I wanted to find out which of 11 crystals that contain gallium had a minimum direct gap of 1.69 eV, within 0.20 eV. The candidates were calculated one at a time with r2SCAN in the unnamed code. From earlier calculations, the mean nearest-neighbour distance of every candidate was already known. These values are listed below.

\begin{tabular}{lr}
\hline
candidate & mean nearest-neighbour distance (Å) \\
\hline
GaAlSb2 (I-42d) & 2.6621 \\
Al4GaN5 (I-4) & 1.8960 \\
BaGaBO3F2 (P-62c) & 1.7650 \\
AlGaO3 (Cm) & 1.8206 \\
YAl6GaO12 (P1) & 1.8073 \\
GaBiO3 (I4/mcm) & 2.0606 \\
GaInAsP (I2\_12\_12\_1) & 2.4470 \\
GaIn3SbP3 (R3m) & 2.5016 \\
Ga2SbAs (P-4m2) & 2.5286 \\
AlGaIn2As4 (P-4m2) & 2.5153 \\
Al2GaB3N6 (P3m1) & 1.6582 \\
\hline
\end{tabular}

Earlier results for crystals that contain gallium showed that those with a larger mean nearest-neighbour distance mostly had a smaller minimum direct gap, and this was used to guide the choice of candidates. I started with AlGaO3, which gave 4.18 eV. To bring the value down, a candidate with a larger mean nearest-neighbour distance was needed. The choice was GaBiO3, at 2.0606 Å, and its result was 2.00 eV. Because the result was too high, the search turned to a larger mean nearest-neighbour distance. GaInAsP, with a mean nearest-neighbour distance of 2.4470 Å, gave 0.99 eV. In total, three runs were made. Judging from the results and the rule used for the search, the mean nearest-neighbour distance of the wanted crystal was expected to lie between 2.0606 Å and 2.4470 Å. None of the remaining candidates had a mean nearest-neighbour distance in this range, so the search ended there. The closest value had been 2.00 eV, obtained for GaBiO3.